## Tuning the band gap of Na2CO3 (C2/m) by strain along [001] under uniaxial stress

The search concerns Na2CO3 (C2/m) and asks which strain along [001] under uniaxial stress brings its band gap to 5.814 eV, within 0.007 eV. The answer is obtained from HSE06@PBE calculations in GPAW 26.7.0. The geometries were not optimized with the present method. They had been relaxed with PBEsol in advance. Calculations are available only at 0, +1, +2 and +3 %.

A first calculation at 0 % yields 5.911 eV. A value that is too high at the very edge of the range leaves only one direction open. Accordingly, +2 % is tried next, with a result of 5.813 eV. This satisfies the tolerance. The search therefore ends, having required two runs in total.